Screening films that contain tellurium for a target electron affinity

Which of 11 films that contain tellurium has an electron affinity of 3.85 eV, within 0.04 eV? The electron affinity is calculated with RPBE in GPAW, one candidate at a time. Structural relaxation preceded these calculations and was carried out with PBEsol.

The table lists the band gap of the candidates, as obtained in earlier calculations.

| candidate | crystal structure | film | band gap (eV) |
|---|---|---|---|
| Zn3Te2Se(11-20) | P3m1 | 8.4 Å | 1.95 |
| ZnCd2Te3(110) | Cmc2_1 | 8.8 Å | 1.92 |
| ZnCdTe2(11-20) | R3m | 4.4 Å | 2.48 |
| Ga2Te3(11-20) | R-3m | 8.1 Å | 0.83 |
| Zn6TeSe3S2(100) | C2 | 6.0 Å | 1.85 |
| MgTe3(100) | P-42_1m | 3.9 Å | 1.02 |
| Sn2PbTe2Se(11-20) | P3m1 | 4.4 Å | 1.05 |
| Cd4HgTe5(100) | I-4 | 10.3 Å | 1.07 |
| GaInTe5(100) | I-4 | 11.9 Å | 1.03 |
| Zn4TeS3(11-20) | P3m1 | 9.8 Å | 1.88 |
| ZnTe(110) | zinc blende | 8.6 Å | 2.07 |

As a guide, earlier data on films that contain tellurium show that the electron affinity is mostly smaller for those whose band gap is larger. The first candidate is GaInTe5(100), with a calculated electron affinity of 4.23 eV. This is above the target, so the next candidate has a larger band gap: Zn6TeSe3S2(100), with a band gap of 1.85 eV. It gives 3.47 eV. The value lies below the target, so Cd4HgTe5(100), whose band gap is smaller at 1.07 eV, is calculated next. It gives 3.82 eV. This lies inside the tolerance, which identifies this crystal as the one sought.